The aim was to identify, among 14 crystals that contain bromine, a crystal whose band gap equals 1.26 eV to within 0.20 eV. Calculations at the WC level were run with FLEUR MaX-R8.1 for one candidate at a time. All structures had been relaxed previously, using PBEsol.

The mean atomic mass was available for every candidate in advance and is tabulated below.

```
candidate          structure  mean atomic mass (u)
Cs2HfCdBr6             P-3m1                   104
TiBr2               fluorite                    69
RbCdBr3     cubic perovskite                    88
Au5Br2Cl3               Immm                   125
In2Ni3PBr                R3m                    74
LuBi2BrO4             P4/mmm                    92
Ag5Br2Cl3               Immm                    81
Ca2PBr                  R-3m                    48
Fe2SbBr                 R-3m                    78
K4BrCl3                 R-3m                    43
Y2AsBr3               P4/mmm                    82
K4IBr2Cl              I4/mmm                    60
Cs2BrF                P4/mmm                    91
Cs2ZrHfBr6             P-3m1                   101
```

For crystals that contain bromine, it was found earlier that the band gap is mostly smaller where the mean atomic mass is higher. This trend is used in selecting candidates.

1. A first calculation for Cs2HfCdBr6 gave 0.00 eV.
2. Since the last result was too low, a candidate with a lower mean atomic mass was taken. For Cs2BrF (91 u), 4.42 eV was obtained.
3. A linear estimate from the last two results placed the target at a mean atomic mass of about 100 u. The nearest candidate left was Cs2ZrHfBr6 (101 u), which gave 0.00 eV.
4. Drawing a straight line through the previous two results pointed to a mean atomic mass of about 98 u. Among those left, LuBi2BrO4 (92 u) was closest. Its result was 1.24 eV.

This crystal meets the tolerance and is recorded as the result of the search, which required four runs.